Among 14 crystals that contain niobium, we looked for a density of 7.260 g/cm³, within 0.300 g/cm³. The density was computed with MACE-MPA-0 in MACE for one candidate at a time.

For each candidate, the table gives the known mean atomic mass.

\begin{tabular}{lrr}
\hline
candidate & structure & mean atomic mass (u) \\
\hline
Nb2Ru9Mo & P4/mmm & 99.28 \\
Ba3CaNb2O9 & P6\_3/mmc & 52.12 \\
NbAgS3 & R3c & 59.39 \\
Ta3NbO10 & Cm & 56.84 \\
ScNb2AlO8 & C222 & 32.15 \\
NbCo3Ru2 & P3m1 & 78.64 \\
TiNbO4 & Pmma & 34.13 \\
Zr4Hf2TiNbO16 & Imm2 & 46.61 \\
Nb2AlGa5 & Cmmm & 70.18 \\
TaNb3 & Fm-3m & 114.92 \\
LuNbO4 & I4\_1/amd & 55.31 \\
ZrNbC2 & Pmmn & 52.04 \\
Nb2Cr2CN & P2\_1/m & 52.64 \\
TaNb2P3 & Immm & 76.61 \\
\hline
\end{tabular}

For crystals that contain niobium, earlier results show that the density is mostly higher where the mean atomic mass is higher. The search made use of this. The first candidate is TiNbO4. Its density is 3.061 g/cm³. The value is too low. The next candidate, TaNb2P3, has a higher mean atomic mass of 76.61 u and gives 8.413 g/cm³. A straight line through the last two results points to a mean atomic mass near 67.46 u. The nearest candidate left is Nb2AlGa5 (70.18 u), and it gives 7.437 g/cm³. Nb2AlGa5 meets the target with 7.437 g/cm³, after three runs.